Among 11 crystals of space group P4/mmm, we look for one with an elastic constant C12 of 83.06 GPa, within 6.00 GPa. Each candidate is calculated in turn, using MACE-MPA-0 in MACE. Earlier calculations give the following values of volume per atom for the candidates.

| candidate | volume per atom (Å³) |
|---|---|
| Ba3Zr2TiO9 | 14.69 |
| Ba2MoPbO6 | 15.99 |
| Co4NiRu5 | 12.55 |
| NaLaPb2O6 | 15.33 |
| Al2Pt | 17.62 |
| InNi2Cu | 13.41 |
| Hf2MnNi | 15.85 |
| NdTiSO2 | 15.11 |
| MnCoPd6 | 15.03 |
| SrCaHf2O6 | 14.00 |
| AlInIr6 | 15.12 |

In earlier results for crystals of space group P4/mmm, candidates with a larger volume per atom have mostly had a lower elastic constant C12, which points the search in a useful direction.

1. The search begins with NdTiSO2, which gives 151.85 GPa.
2. The result lies above the target. We therefore move to Ba2MoPbO6, with a larger volume per atom of 15.99 Å³, and obtain 63.21 GPa.
3. The linear estimate from the last two results places the target near a volume per atom of 15.79 Å³. The closest remaining candidate is Hf2MnNi, at 15.85 Å³, which yields 85.11 GPa.

This result is within the tolerance of the target value, so the search stops, having needed three runs.